At which share of Ge replaced by Si does the mean nearest-neighbour distance of NiPd3Pt2Ge3 (Pm) reach 2.3975 Å, within 0.0030 Å? This is answered here by calculations with MACE-MPA-0 in MACE 0.3.16. The runs were limited to 0, 33.3, 66.7 and 100 %, and any answer has to be chosen from among these settings.

Run one is made at 0 %. It gives 2.4649 Å. The search began at one boundary of the settings, where the value proved too high. Moving to the only side left, it tries 66.7 % and finds 2.4247 Å. Since the last step helped but fell short, we move further, to 100 %, where the value is 2.3994 Å. This is within the tolerance, so the search ends here.